**Work function among single layers**

Task: among 8 single layers, find one with a work function of 5.0 eV, within 0.1 eV. Each candidate is calculated in turn with PBE+D3(BJ) in the unnamed plane-wave code.

We already have the mean nearest-neighbour distance of each candidate from earlier calculations. They are listed below.

| candidate | mean nearest-neighbour distance (Å) |
|---|---|
| TiVTe4 | 2.7196 |
| VWS4 | 2.3619 |
| CuBr2 | 2.4134 |
| TiBr3 | 2.5732 |
| TaWS4 | 2.4270 |
| FeS | 2.1610 |
| MoTe2 | 2.7304 |
| NbWS4 | 2.4228 |

Among single layers, earlier results link mean nearest-neighbour distance and work function. A larger mean nearest-neighbour distance mostly means a smaller work function. We pick candidates on that basis.

1. The calculation for TaWS4 comes first. It gives a work function of 5.8 eV.
2. The result is above the target. We pick a crystal with a larger mean nearest-neighbour distance. This is TiVTe4, at 2.7196 Å. It gives 4.7 eV.
3. A linear estimate from the last two results gives a mean nearest-neighbour distance of about 2.6398 Å. The closest remaining candidate is TiBr3 (2.5732 Å). Its result is 4.9 eV.

This crystal matches the target. The search ends.